Search among crystals that contain indium for a given band gap

Which of 8 crystals that contain indium has a band gap of 2.032 eV, within 0.080 eV? The band gap is calculated with mTASK in VASP 6.6.1, one candidate at a time. All crystal structures had first been relaxed with r2SCAN.

The candidates and their known mean atomic masses:

| candidate | structure | mean atomic mass (u) |
|---|---|---|
| Al3InSb4 | Pmm2 | 85 |
| In4AsP3 | P-43m | 78 |
| GaIn3P4 | Pmm2 | 67 |
| InN | wurtzite | 64 |
| Al3InAs4 | Pmm2 | 62 |
| Al3InP4 | Pmm2 | 40 |
| Ga2In3As5 | Imm2 | 86 |
| Al3InN4 | Pmm2 | 31 |

Among crystals that contain indium, a higher mean atomic mass has mostly gone with a smaller band gap in earlier results, and the choice follows this.

In4AsP3 is run first and yields 1.487 eV.

The result falls short, so the search moves to a lower mean atomic mass: GaIn3P4 (67 u) yields 2.010 eV.

This is the crystal the search was for, and no further candidate is checked.